# A crystal with the wanted maximum zone-centre phonon frequency without LO shift among crystals of three elements

Among 10 crystals of three elements, I looked for one with a maximum zone-centre phonon frequency without LO shift of 272.6 cm⁻¹, within 20.0 cm⁻¹, calculating one at a time with PET-OMat-S in UPET.

The table gives the mean atomic mass, known beforehand, for each candidate.

```
candidate              mean atomic mass (u)
TaIrSn (half-Heusler)                 164.0
In6Sb5P (Pmm2)                        110.7
Zr2Hf3N5 (R-3m)                        78.8
AgPtMo2 (Pmm2)                        123.7
Co2NiCu3 (P-3m1)                       61.2
MnPdSb (half-Heusler)                  94.4
Cr2AsP (Pmn2_1)                        52.5
Ga5Sb4P (R3m)                          86.7
YIrC2 (Amm2)                           76.3
FePtB2 (Imma)                          68.1
```

Earlier results for crystals of three elements show that those with a higher mean atomic mass mostly have a lower maximum zone-centre phonon frequency without LO shift, so I used that to guide the choice.

First up was AgPtMo2, with a result of 222.4 cm⁻¹. To bring the value up, I chose In6Sb5P, with a lower mean atomic mass of 110.7 u, and it gave 277.5 cm⁻¹. That puts it within the tolerance, so I stopped the search with this crystal.